## Biaxial strain in the (0001) plane as a route to a target volume per atom in SrCaNCl (R3m)

Calculations with PBE in the unnamed plane-wave code are used to find at which biaxial strain in the (0001) plane the volume per atom of SrCaNCl (R3m) comes to 21.681 Å³, within 0.060 Å³. Runs could be performed at 0, +1.2, +2.4 and +3.6 % and at no other settings.

To begin with, a run at 0 % gives 21.340 Å³. The value so far was too low. Since stretching a crystal usually gives it more volume, the next run moved to +2.4 %, which gave 22.097 Å³. By a linear estimate from the last two runs, the target lies at about +1.1 %. At +1.2 %, the nearest setting available, the value is 21.718 Å³. Since this is within the tolerance of the target value, the search was complete after three runs.

The runs described above are collected in the table below, in the order in which they were carried out.

```
strain (%),volume per atom (Å³)
0,21.340
2.4,22.097
1.2,21.718
```